Setting the mean nearest-neighbour distance of Pt2Se3S (single layer) by varying the biaxial strain in its plane

We search for the biaxial strain in its plane that sets the mean nearest-neighbour distance of Pt2Se3S (single layer) to 2.4336 Å within 0.0010 Å. Each run uses PBEsol in VASP. Calculations are available only at -2, -1, 0, +1 and +2 %.

Our first run uses +2 % and returns 2.4566 Å. The result to date is too high. The next step follows from the fact that stretching a crystal usually moves its atoms apart. Setting +1 % gives 2.4487 Å.

The last two runs define a straight line. This line meets the target at about -0.9 %. We use -1 %, the nearest available setting, and obtain 2.4341 Å. This is within the tolerance, so no further run is needed.